## PtO2 (CdI2 type): finding the number of layers that gives the wanted minimum direct gap

Target: a minimum direct gap of 2.015 eV for PtO2 (CdI2 type), within 0.010 eV. To get there, the number of layers is changed and each run is calculated in VASP 6.6.1 with PBE+D3(BJ). The available settings are 1, 2, 3 and 5 layers, and no others can be run.

At 5 layers the result is 1.930 eV.

With the first run at the end of the range and the result too low, the search can only go one way. 2 layers comes next and gives 2.018 eV. That is within the tolerance of the target, so the search stops here.